My goal was a strain normal to the plane of -0.783 % for SnSb2Te2Se2 (R-3m), within 0.200 %, by adjusting the biaxial strain in the (0001) plane. I did the calculations in UPET at the PET-OMat-S level. I can't choose the setting freely. The runs can be done at -1.6, -0.8, +0.8 and +1.6 % and at no other values.

My first run, at +1.6 %, gave -2.054 %. The value so far was too low. Since a crystal that is stretched in a plane usually gets thinner across it, I knew which side to go to, and the next run at -0.8 % gave 0.806 %.

From a linear estimate based on the last two results, the target should lie near +0.53 %. I ran the closest available setting, +0.8 %, and got -0.807 %. That falls within the tolerance, so I did not need further runs. It took three runs in all.